I am searching 14 crystals that contain aluminium for a formation energy of -1.410 eV/atom, within 0.040 eV/atom, calculating one candidate at a time with PBEsol in VASP. The mean nearest-neighbour distance for every candidate is known from previous runs. Here they are:

| candidate | mean nearest-neighbour distance (Å) |
|---|---|
| Al7Co5Pt2 (P2/m) | 2.47 |
| AlGa2In3Sb6 (Cm) | 2.71 |
| Al4Cd (R-3m) | 2.84 |
| Al6SbAs5 (P31m) | 2.48 |
| Sc2AlGa3N6 (Cm) | 1.95 |
| Mg2AlTlI8 (Cmmm) | 2.86 |
| Al2RuN3 (Pmmn) | 2.01 |
| Al2Ga2InAs5 (I-4m2) | 2.48 |
| Al8NiRhIr2 (C222) | 2.52 |
| AlIn4N5 (R3m) | 2.07 |
| AlGa5PN5 (Cm) | 1.97 |
| Al2GaPN2 (Cm) | 1.98 |
| ScAl6GaN8 (Pm) | 1.90 |
| Cr2AlC (P6_3/mmc) | 2.12 |

For crystals that contain aluminium, earlier results suggest that when the mean nearest-neighbour distance is larger, the formation energy is mostly higher as well. That guides my next pick.

Starting with Al6SbAs5, I get a formation energy of -0.365 eV/atom. Too high. I moved to ScAl6GaN8, whose mean nearest-neighbour distance is smaller (1.90 Å), and got -1.398 eV/atom. This is within tolerance, so the search ends here after two runs.